The heat capacity at 300 K of crystals of three elements: locating a target value

Exercise: which of 9 crystals of three elements has a heat capacity at 300 K of 26.39 J/(K·mol of atoms), within 0.08 J/(K·mol of atoms)? The heat capacity at 300 K is calculated with PET-OMAD-S in UPET, one candidate at a time.

The table lists the mean nearest-neighbour distance for each candidate. These values come from earlier calculations.

```
candidate,mean nearest-neighbour distance (Å)
K2AuSb (Cmcm),3.087
Mg4Se3S (Pm-3m),2.693
Cu6AuPt (Fm-3m),2.607
LiIn2Pd (Heusler),2.821
Sc4CuRu3 (Im-3m),2.748
ScInPd2 (Heusler),2.807
InCuTe2 (I-42d),2.625
Hf2TaC3 (P-3m1),2.260
RuOsSi2 (P4/mmm),2.531
```

To choose, we look at earlier results for crystals of three elements. There, a higher heat capacity at 300 K mostly goes with a larger mean nearest-neighbour distance.

For Hf2TaC3, the first candidate, we get 18.81 J/(K·mol of atoms). The value falls short of the target. Next is K2AuSb, with a larger mean nearest-neighbour distance, namely 3.087 Å. The calculation gives 26.40 J/(K·mol of atoms). The calculation for K2AuSb gives 26.40 J/(K·mol of atoms), within the tolerance. The answer is K2AuSb, found after two runs.